Search over biaxial strain in the (001) plane for a chosen strain normal to the plane of TiNbSiGe (Pmm2)

The aim was to find the biaxial strain in the (001) plane at which the strain normal to the plane of TiNbSiGe (Pmm2) reached -1.75 %, within 0.20 %. This was determined by calculations with r2SCAN in VASP. The available settings were limited to -2, -1, +1 and +2 %, and no runs were made at other values.

Starting at -2 %, the calculation returned 1.64 %. The result up to this point was too high. Because a crystal that is stretched in a plane usually gets thinner across it, the setting was changed to -1 %. This gave 0.82 %.

From the last two runs, a linear estimate placed the target at roughly +2.1 %. The nearest setting available was +2 %, which gave -1.79 %. This lay within the tolerance, and no further settings were tried.